Which of these 10 films that contain caesium has an ionisation energy of 5.55 eV, within 0.10 eV? I calculated the ionisation energy one candidate at a time with HSE06@PBE in GPAW. All structures come from an earlier relaxation with PBE.

Here is the band gap for each candidate, taken from earlier calculations.

| candidate | crystal structure | film | band gap (eV) |
|---|---|---|---|
| CsInI2(10-10) | P-3m1 | 4.5 Å | 3.008 |
| CsTlI2(10-10) | P-3m1 | 18.0 Å | 3.552 |
| CsRbO(11-20) | – | 8 Å, Rb at the surface | 1.643 |
| CsLiTeO4(100) | I-4 | 6.0 Å | 4.920 |
| CsLiBr2(100) | P4/nmm | 13.1 Å | 5.289 |
| CsCSN(100) | – | 8 Å, S at the surface | 4.977 |
| CsRbGa2S4(100) | C2 | 17.7 Å | 3.605 |
| CsKTe3(110) | Cmc2_1 | 20.8 Å | 1.075 |
| Cs2PdC2(11-20) | P-3m1 | 11.5 Å | 2.051 |
| CsRbS(111) | – | 9 Å, Cs at the surface | 2.355 |

The choice leans on earlier results for films that contain caesium, where a larger band gap has mostly meant a higher ionisation energy.

Candidate 1 is Cs2PdC2(11-20), with an ionisation energy of 3.12 eV. That's too low, so next is a crystal with a larger band gap: CsRbGa2S4(100), at 3.605 eV. It gives 5.81 eV. A straight line through the last two results puts the target at a band gap of about 3.455 eV. Among the remaining candidates, CsTlI2(10-10) comes nearest, at 3.552 eV. It gives 6.07 eV. Against the rule of thumb, CsTlI2(10-10) moved away from the target. Band gap is a guide, not the whole story. To lower the result, we selected a crystal with a smaller band gap: CsInI2(10-10), at 3.008 eV. Its calculation yields 5.55 eV. This crystal fits the target of 5.55 eV. The search ends here.